## Screening crystals of space group R3m for a target Debye temperature

Among 9 crystals of space group R3m, a crystal with a Debye temperature of 393.76 K, within 9.00 K, is sought. The candidates are calculated individually with SevenNet-0 in SevenNet. Values of the mean nearest-neighbour distance, known from earlier calculations, are listed for all candidates below.

| candidate | mean nearest-neighbour distance (Å) |
|---|---|
| ZnSnTeSe | 2.73 |
| MgZnCd2O4 | 2.05 |
| TaNbSiC | 2.33 |
| MgAl3GaCdO8 | 1.96 |
| YAgSeO | 2.50 |
| MgZnCd2Se4 | 2.58 |
| Mg4Zn4Se3S5 | 2.42 |
| MgZnCd2S4 | 2.45 |
| ZnCuSe2 | 2.43 |

The selection is guided by a trend seen in earlier results for crystals of space group R3m: those with a larger mean nearest-neighbour distance tend to have a lower Debye temperature. For the first candidate, YAgSeO, the Debye temperature comes out as 221.94 K. The value lies below the target. Moving to a smaller mean nearest-neighbour distance, the next choice is MgZnCd2O4 (mean nearest-neighbour distance: 2.05 Å), with the result 307.61 K. Since the value falls short of the target, the next candidate has a smaller mean nearest-neighbour distance. This is MgAl3GaCdO8 (1.96 Å), which yields 564.01 K. The search ends without a match. Based on the results so far and the rule guiding the search, the wanted crystal should have a mean nearest-neighbour distance between 1.96 Å and 2.05 Å, yet none of the untried candidates falls in that range. The closest result was that of MgZnCd2O4, at 307.61 K.